### Finding a crystal with a given band gap among crystals with the wurtzite structure

We search 8 crystals with the wurtzite structure for a crystal whose band gap is 2.786 eV to within 0.200 eV. Each candidate is calculated separately with mBJ, using VASP. All calculations start from structures previously relaxed with PBE.

The following table lists the candidates together with their known mean atomic mass.

| candidate | mean atomic mass (u) |
|---|---|
| AlP | 29 |
| HgS | 116 |
| CdS | 72 |
| PbS | 120 |
| AlAs | 51 |
| InSb | 118 |
| MgS | 28 |
| BeO | 13 |

The choice is guided by earlier results for crystals with the wurtzite structure, in which a higher mean atomic mass mostly goes with a smaller band gap.

The first candidate is MgS, and its band gap comes out as 4.987 eV. The value is too high. CdS, whose mean atomic mass is higher at 72 u, comes next and gives 2.651 eV. This crystal therefore meets the target of 2.786 eV, and the search is complete.